## Target density of states near the Fermi level: a search over crystals of the NiAs type

Which of 11 crystals of the NiAs type has a density of states near the Fermi level of 0.11 states/eV per atom, within 0.01 states/eV per atom? The density of states near the Fermi level is calculated one candidate at a time with WC in Elk 10.4.9. Before these calculations, all structures had been relaxed with PBEsol.

The candidates and their known mean atomic mass are listed here.

\begin{tabular}{lr}
\hline
candidate & mean atomic mass (u) \\
\hline
CrTe & 90 \\
MnS & 43 \\
SiC & 20 \\
NbN & 53 \\
GaPb & 138 \\
RhB & 57 \\
AuSn & 158 \\
MnTe & 91 \\
CuSn & 91 \\
MgPb & 116 \\
CoB & 35 \\
\hline
\end{tabular}

In earlier results for crystals of the NiAs type, mean atomic mass and density of states near the Fermi level mostly rise together. We pick candidates with this in mind.

The first candidate is CrTe. Its density of states near the Fermi level comes out at 0.73 states/eV per atom. To bring the value down, a crystal with a lower mean atomic mass is chosen. This is SiC (20 u), which gives 0.12 states/eV per atom. This meets the target of 0.11 states/eV per atom. The search ends here.